The question addressed here is which of 10 crystals of space group C2 reaches a band gap of 3.595 eV, allowing a deviation of 0.100 eV. Candidates were calculated singly with PBE in CP2K.

Values of the mean nearest-neighbour distance from earlier calculations are available for all candidates and are shown in the table.

```
candidate      mean nearest-neighbour distance (Å)
W2MoSi3Ge3                                  2.6236
TiNiSi2Ge2                                  2.5303
Ge2SnS6                                     2.2795
Zn6TeSe3S2                                  2.4272
TiTaSi2Ge2                                  2.6015
HfTiZn2Cu4Se8                               2.4614
TeSe5                                       2.4729
Ti4AlSi4Ge3                                 2.5889
LaYSi2O7                                    1.7674
LuYMg                                       3.3930
```

Among crystals of space group C2, a larger mean nearest-neighbour distance has in earlier results mostly gone together with a smaller band gap, and the search makes use of this.

A first calculation on HfTiZn2Cu4Se8 yields 0.735 eV.

As the result falls short of the target, the search moves to a smaller mean nearest-neighbour distance. The next candidate, LaYSi2O7 (1.7674 Å), yields 4.740 eV.

To lower the result, a candidate with a larger mean nearest-neighbour distance is needed. Ge2SnS6, at 2.2795 Å, gives 1.279 eV.

With three runs completed, the search is closed without a result. The wanted crystal is expected to have a mean nearest-neighbour distance somewhere between 1.7674 Å and 2.2795 Å, according to the results and the rule followed throughout, and no untried candidate meets this condition. The closest value was 4.740 eV, found for LaYSi2O7.